Which strain along [010] under uniaxial stress gives Al2AsP (Pmn2_1) a mean nearest-neighbour distance of 2.374 Å, within 0.001 Å? Runs with GFN1-xTB in tblite settle it. Runs can be done only at -2.4, -1.2, 0, +1.2 and +2.4 %.

We start at 0 % and obtain 2.385 Å. The current result is too high. Because stretching a crystal usually moves its atoms apart, the step goes to −2.4 %. It gives 2.373 Å. That meets the target 2.374 Å within the tolerance. Search complete after two runs.